CaCuO2 (P4/mmm): finding the pressure that gives a wanted phonon-limited resistivity at 300 K

The question is which pressure gives CaCuO2 (P4/mmm) a phonon-limited resistivity at 300 K of 4.6 μΩ cm, within 0.2 μΩ cm. It was answered by calculations with PBEsol in the unnamed plane-wave code. Calculations are available only at the following settings: 0, 5, 10 and 20 GPa.

Starting from 0 GPa, the first result is 6.3 μΩ cm. The first run sat at one end of the available settings and its value came out too high. That leaves only the settings on one side, so the next run uses 5 GPa, which gives 5.5 μΩ cm. From the last two runs, a linear estimate places the target at about 10.6 GPa. At 10 GPa, the closest available setting, the result is 4.9 μΩ cm. The last step went the right way but not far enough, so the next run is at 20 GPa, further on. It gives 4.1 μΩ cm. The search ends without a match. Settings 10 GPa and 20 GPa sit next to each other and bracket the target of 4.6 μΩ cm, yet both miss it by more than the tolerance. Of the two, 10 GPa comes closest at 4.9 μΩ cm, and linear interpolation puts the target at roughly 13.8 GPa.